Which of 8 films with (010) faces that contain boron has a surface energy of 2.395 J/m², within 0.070 J/m²? We calculate the surface energy of one candidate at a time with r2SCAN in the unnamed plane-wave code.

From earlier calculations, the mean nearest-neighbour distance of each candidate is known. The values are as follows.

```
candidate       crystal structure    film  mean nearest-neighbour distance (Å)
Ti2BC(010)                 P2_1/m   9.1 Å                                1.985
AlBN2(010)                 Pmc2_1   5.0 Å                                1.575
ThWB4(010)                   Cmmm   4.8 Å                                2.053
ScNb2VB4(010)                Amm2   8.3 Å                                2.042
TiNbB2(010)                  Amm2   4.9 Å                                2.036
YInB2N4(010)                   Cm   7.2 Å                                1.648
Lu2AlGaB8(010)               Amm2   9.2 Å                                1.961
LuRuB4(010)                  Pbam  11.4 Å                                1.946
```

Earlier results for films with (010) faces that contain boron show that those with a larger mean nearest-neighbour distance mostly have a higher surface energy as well. This trend guides the choice of candidates. The search starts with TiNbB2(010). Its surface energy is 3.747 J/m². Too high. We turn to LuRuB4(010), whose mean nearest-neighbour distance is smaller at 1.946 Å, and obtain 3.093 J/m². To bring the value down, we try YInB2N4(010), with a mean nearest-neighbour distance of 1.648 Å, which is smaller. It returns 0.134 J/m². For a crystal that meets the target of 2.395 J/m², the results and the search rule call for a mean nearest-neighbour distance from 1.648 Å to 1.946 Å. That is where the search stops, because no untried candidate falls in the range. The closest value so far, 3.093 J/m², belongs to LuRuB4(010).